### How to tune the mean nearest-neighbour distance of RuMo2Si6 (P-3m1) through the pressure

For RuMo2Si6 (P-3m1), we want to find the pressure at which the mean nearest-neighbour distance comes to 2.4200 Å, within 0.0010 Å. We answer this with calculations using MACE-MPA-0 in MACE. Only the following settings are open to us for calculations: 0, 1.5, 3 and 6 GPa. Any answer must come from one of these.

We begin at 0 GPa. This first run gives 2.4278 Å.

The value so far is too high. We know that pressure usually brings the atoms closer together, so the next setting should lie on the side this points to. We try 3 GPa, which gives 2.4126 Å.

A linear estimate from the last two runs puts the target at about 1.5 GPa. The nearest setting we can use is 1.5 GPa, which gives 2.4203 Å.

This is close enough to the target of 2.4200 Å, so the search ends after three runs.